### The density of states near the Fermi level of crystals of space group P-4m2 that contain bismuth: a search for a target value

The task is to find, among 10 crystals of space group P-4m2 that contain bismuth, one whose density of states near the Fermi level equals 1.24 states/eV per atom within 0.04 states/eV per atom. Calculations with PBE in VASP are done one candidate at a time. We already know the mean atomic mass of all candidates. It is listed below.

| candidate | mean atomic mass (u) |
|---|---|
| Ba3Sr2Bi3 | 151.8 |
| BiVO4 | 54.0 |
| LiNd2AgBi4 | 154.9 |
| Ba3Ca2Bi3 | 139.9 |
| BiSbO4 | 65.8 |
| BiAsO4 | 58.0 |
| Ba3Mg2Bi3 | 135.9 |
| Ca2FeMoBi4 | 133.5 |
| Ba3La2Bi3 | 164.6 |
| Ba3Cd2Bi3 | 158.0 |

Among crystals of space group P-4m2 that contain bismuth, a higher mean atomic mass mostly goes with a higher density of states near the Fermi level. We use this to guide the search. A first calculation, for BiAsO4, gives a density of states near the Fermi level of 0.52 states/eV per atom. The value is too low. A higher mean atomic mass is called for, so LiNd2AgBi4 comes next (154.9 u). The result is 1.24 states/eV per atom. With this result the target is met. The search ends here.